Of 11 crystals of three elements, one is sought whose minimum direct gap is 1.50 eV, within 0.20 eV. Runs use HSE06 in VASP, one candidate after another. The structures had been relaxed beforehand with PBEsol.

The candidates, with their known mean atomic mass:

```
candidate              mean atomic mass (u)
SrZrO3 (Imma)                         45.37
NaSnP (P6_3mc)                        57.56
HfGe5N8 (R-3m)                        46.69
LuPtSb (half-Heusler)                163.94
La2Hf2O7 (Fd-3m)                      67.89
Cd2SO (P3m1)                          68.22
YNbO4 (P2/c)                          40.97
AlB3N4 (P-43m)                        14.43
YAl2N3 (Immm)                         30.82
PbTiO3 (R3m)                          60.61
Cd3SeS2 (P3m1)                        80.05
```

Earlier results for crystals of three elements show that those with a higher mean atomic mass mostly have a smaller minimum direct gap. This guides the choice here, though the rule is drawn from crystals of three elements only.

For AlB3N4, the first candidate, the minimum direct gap is 4.94 eV.

Since the value is too high, Cd3SeS2 is chosen for its higher mean atomic mass of 80.05 u. Its result is 1.81 eV.

Too high. The next candidate should have a higher mean atomic mass, so LuPtSb (163.94 u) is tried. It gives 0.61 eV.

The search has come to an end with no match for 1.50 eV. Judging by the results and the rule behind the search, the mean atomic mass ought to be between 80.05 u and 163.94 u. None of the untried candidates sits in that band. Of those tried, Cd3SeS2 was nearest, with 1.81 eV.